## Finding the shear strain between [100] and [001] at which BaHf2PbO6 (P4/mmm) reaches a target band gap

Calculations with GLLB-SC in GPAW are used to find the shear strain between [100] and [001] at which the band gap of BaHf2PbO6 (P4/mmm) equals 6.000 eV to within 0.010 eV. Before these calculations, all structures were relaxed with r2SCAN. Within this work, runs are possible at 0, +1.8, +3.6 and +5.4 % and at no other settings.

At 0 %, the first run yields 6.210 eV. A value that is too high at an end of the range leaves just one direction to go. So the search moves to +1.8 %. This run gives 6.191 eV.

Still short of the target after a step in the right direction, the search goes on to +3.6 %. The result is 6.119 eV. Drawing a straight line through the last two results puts the target at about +6.6 %, so the next run is at +5.4 %, the nearest setting available. It gives 5.998 eV. Since this result is close enough to the target of 6.000 eV, the search ends.